Using TPSS in VASP, we searched for the share of Hf replaced by Zr at which HfO2 (Pca2_1) has a band gap of 4.17 eV, within 0.02 eV. Before these calculations, the structures were relaxed with PBE. Only 0, 25, 50, 75 and 100 % are available as settings for the runs.

The run at 0 % gives 4.44 eV. The result of the first run was too high. That run used a setting at the end of the range, so only one side was left to search. With 50 %, the value was 4.01 eV. A straight line through the last two runs reaches the target at about 31 %. The nearest available setting is 25 %, which gives 4.18 eV. The target was 4.17 eV, and this result is within the tolerance. The search ended after three runs.